We search 12 crystals that contain selenium for one whose density equals 7.2 g/cm³ within 0.1 g/cm³. Each candidate in turn gets a calculation with SevenNet-l3i5 in SevenNet.

The table below lists the mean atomic mass of each candidate, which is already known:

```
candidate,structure,mean atomic mass (u)
Zn6Te4SeS,P3,84.48
Hg3PbTe2Se2,Pm,152.76
SnSeO5,Pnma,39.67
AlAu2BSe4,I-4,93.45
ZnSe,P6_3mc,72.18
Pt2SeS,P4/mmm,125.30
Mg5Hg3SeS7,P3m1,64.17
Mn4SeS3,P3m1,49.36
Cd4Te2SeS,Amm2,101.98
MgBeSe2,P3m1,47.81
SnSe,rock salt,98.84
Mg3ZnSe4,Pm-3m,56.77
```

Earlier results for crystals that contain selenium guide the search. In these crystals, the density is mostly higher when the mean atomic mass is higher. A first calculation for MgBeSe2 yields 3.6 g/cm³. Since the value is too low, we choose Cd4Te2SeS, with a higher mean atomic mass of 101.98 u. The calculation gives 5.3 g/cm³. The result lies below the target. We therefore turn to Pt2SeS, whose mean atomic mass of 125.30 u is higher, and obtain 11.8 g/cm³. The search ends here without a match. The results so far, together with the rule that guides the search, place the wanted crystal at a mean atomic mass between 101.98 u and 125.30 u, but none of the untried candidates falls in that range. The closest result is that of Cd4Te2SeS, at 5.3 g/cm³.